At which biaxial strain in the (110) plane does the minimum direct gap of ZrSO (P4/nmm) equal 0.69 eV, within 0.01 eV? Calculations with LDA in GPAW settle it. The geometries were not relaxed in these runs. They had been relaxed with r2SCAN before. The search is limited to -3.6, -2.4, -1.2 and 0 %. Runs cannot be made at any other setting.

A first calculation at 0 % gives 0.72 eV. The first run used the setting at one end of the range. Its value was too high. Only settings on one side remain. The next run uses −1.2 %. It gives 0.67 eV. The search ends without a match. The results for −1.2 % and 0 % bracket 0.69 eV. No setting lies between them. Neither is close enough. The best is −1.2 %, which gives 0.67 eV. A line through both results crosses the target near −0.7 %.